**Adjustment of biaxial strain in the (0001) plane to obtain a prescribed in-plane stress for LaNd (R-3m)**

The biaxial strain in the (0001) plane at which the in-plane stress of LaNd (R-3m) equals 0.5 GPa within 0.1 GPa is sought. Calculations are carried out with MACE-MPA-0 in MACE 0.3.16. Runs are restricted to the settings -1.5, -0.75, +0.75 and +1.5 %.

The search is started at −1.5 %, where −1.1 GPa is found.

So far the result is too low. It is known that more stretching needs more tensile stress. The search is therefore moved to +0.75 %, and 0.5 GPa is obtained.

The search therefore ends, the target of 0.5 GPa having been reached within the tolerance after two runs.